A search among crystals of space group P3m1 for a crystal with a given effective hole mass

The question is which of 10 crystals of space group P3m1 has an effective hole mass of 0.707 mₑ, within 0.030 mₑ. We calculate the effective hole mass for one candidate at a time, with PBEsol in the unnamed plane-wave code. Previous calculations provide the minimum direct gap of all candidates, and we summarise them in the table that follows.

\begin{tabular}{lr}
\hline
candidate & minimum direct gap (eV) \\
\hline
ScAl2Ga3N6 & 2.606 \\
CaTiN2 & 2.090 \\
Al6SbAs4P & 0.526 \\
MgGePN & 1.821 \\
ScAl2Ga3P6 & 1.555 \\
MgHgS2 & 0.737 \\
AlGa2AsP2 & 1.313 \\
AlIn5AsP5 & 0.458 \\
ZrSiSn2O8 & 2.938 \\
BeCd5Se3S3 & 0.588 \\
\hline
\end{tabular}

Earlier results for crystals of space group P3m1 show that those with a larger minimum direct gap mostly have a larger effective hole mass. This guides the choice of the next candidate.

We begin with BeCd5Se3S3. Result: 0.289 mₑ.

The value falls short of the target. A candidate with a larger minimum direct gap is MgHgS2 (0.737 eV), and its result is 0.298 mₑ.

Since we are below the target, we move to a larger minimum direct gap. AlGa2AsP2, at 1.313 eV, gives 0.184 mₑ.

AlGa2AsP2 does not follow the rule of thumb: its result lies further from the target. This shows that the minimum direct gap is not all that matters. The search continues. Since we are below the target, we move to a larger minimum direct gap. MgGePN, at 1.821 eV, gives 0.321 mₑ.

We are below the target and go to a larger minimum direct gap: the calculation for CaTiN2, with a minimum direct gap of 2.090 eV, yields 0.693 mₑ.

The search is complete: this is the crystal we were after, found after five runs.